Which biaxial strain in the (100) plane gives LiAg7O4 (C2/m) a minimum direct gap of 2.007 eV? The tolerance is 0.020 eV. Runs with PBE0@PBE in GPAW 26.7.0 settle this. The structures used here come from an earlier relaxation with PBEsol. The permitted settings are -1.5, 0, +1.5 and +3 %. Runs at other settings are not possible.

A first calculation at 0 % yields 2.162 eV.

The value is too high. One run gives no direction. The second run, at +1.5 %, yields 2.017 eV.

The result matches the target of 2.007 eV within the tolerance. The search stops after two runs.